Using PBE+D3(BJ) in Quantum ESPRESSO, I searched 11 crystals that contain oxygen for a band gap of 1.840 eV, within 0.200 eV, one calculation at a time. All structures were first relaxed with PBEsol, and the calculations start from those. The mean atomic mass is already known for all candidates, as listed here:

| candidate | mean atomic mass (u) |
|---|---|
| KAgO2 (Cmcm) | 44.74 |
| AlGa2InO6 (Cm) | 37.72 |
| RbAgO (P4/nmm) | 69.78 |
| In2O3 (P-3m1) | 55.53 |
| MgCuO2 (R-3m) | 29.96 |
| Sb2O3 (P-42_1c) | 58.30 |
| Ba2CaB2O6 (C2/m) | 39.30 |
| CaZnO2 (C2/m) | 34.36 |
| SiO2 (rutile) | 20.03 |
| KNaH2O2 (Pm) | 16.02 |
| AlBiO4 (I-4) | 49.99 |

Among crystals that contain oxygen, earlier results suggest that a higher mean atomic mass mostly goes with a smaller band gap. That gave me a way to choose.

1. I started with CaZnO2, which gives 2.531 eV.
2. That is too high, so next comes a crystal with a higher mean atomic mass: Ba2CaB2O6, with 39.30 u. It gives 4.295 eV.
3. The result for Ba2CaB2O6 moved away from the target, against the rule of thumb, so the mean atomic mass is not all that counts. I carried on with the search. Since the value is too high, I chose Sb2O3, with a mean atomic mass of 58.30 u, which is higher. The result is 1.827 eV.

That meets the target of 1.840 eV, so this crystal is the one.